# Minimum direct gap of InAgBr2 (P-3m1) as a function of biaxial strain in the (0001) plane

Question: at which biaxial strain in the (0001) plane does the minimum direct gap of InAgBr2 (P-3m1) reach 1.77 eV, within 0.01 eV? We answer this with optB88-vdW calculations in SIESTA 5.4.2. The list of possible settings is fixed: 0, +1.5, +3 and +4.5 %. Runs at other settings are not possible.

Run 1 is at 0 % and gives 1.87 eV. The opening run used one end of the settings. Its value is above what we want. Only the settings on one side can help now. With +1.5 %, the result is 1.77 eV. The result falls within the tolerance. The search is done, with two runs in total.